# Share of Sn replaced by Ge needed to reach a target volume per atom in Ca3SnO (Pm-3m)

Using PBE in VASP, we determine at which share of Sn replaced by Ge the volume per atom of Ca3SnO (Pm-3m) comes to 21.9 Å³, within 0.1 Å³. The data set covers the settings 0, 33.3, 66.7 and 100 % and no others.

A first calculation at 100 % yields 21.3 Å³.

Run one used an extreme setting and fell short of the target. With only one direction left to try, 66.7 % came next and gave 21.8 Å³. The value is within the tolerance, which completes the search after two runs.